Which of 12 films that contain indium reaches an ionisation energy of 4.871 eV, within 0.040 eV? We compute candidates one by one using PBE+D3(BJ) in VASP. Before these calculations, another method, PBE, relaxes the crystal structures. Earlier calculations supply the band gap of the candidates. They appear in the following table.

```
candidate          crystal structure                     film  band gap (eV)
ZnAlInO4(11-20)                  R3m                    8.2 Å           1.64
InAs(110)                zinc blende                   13.1 Å           0.49
AlIn2SbAs2(11-20)               P3m1                    4.4 Å           1.52
Al2InAsP2(010)                     –  12 Å, As at the surface           1.03
InBP2(11-20)                    P3m1                    3.7 Å           0.92
Ga4InAs5(100)                   Imm2                    8.3 Å           1.04
Al4InAs2P3(010)                   Cm                    8.0 Å           1.33
Al2GaInP4(010)                    Cm                    9.9 Å           1.13
InAgSe2(110)                   I-42d                    6.6 Å           1.34
Al2InP3(100)                  Cmc2_1                    6.0 Å           1.34
AlInSbP(11-20)                  P3m1                    8.5 Å           0.94
LiInO2(001)                 I4_1/amd                    9.5 Å           1.05
```

Among films that contain indium, a larger band gap mostly goes with a higher ionisation energy, according to earlier results. The search uses this to pick candidates.

We start with Al2InP3(100) and get 5.822 eV.

That is too high, so we move to a crystal with a smaller band gap: InAs(110), at 0.49 eV. It gives 4.853 eV.

This crystal is the one the search looks for, so it stops here.